For CdTe (zinc blende), the share of Te replaced by Se is sought that brings the bulk modulus to 52.5 GPa, within 0.5 GPa, using PBEsol calculations in Quantum ESPRESSO. No setting other than 0, 25, 50, 75 and 100 % can be run.

The search starts at 50 %, which gives 46.4 GPa. Below the target, and with one run the way to go is unclear. The run at 0 % gives 41.8 GPa. The last step went the wrong way. The next run, on the other side at 100 %, gives 52.4 GPa. The value falls within the tolerance, and no further runs are needed.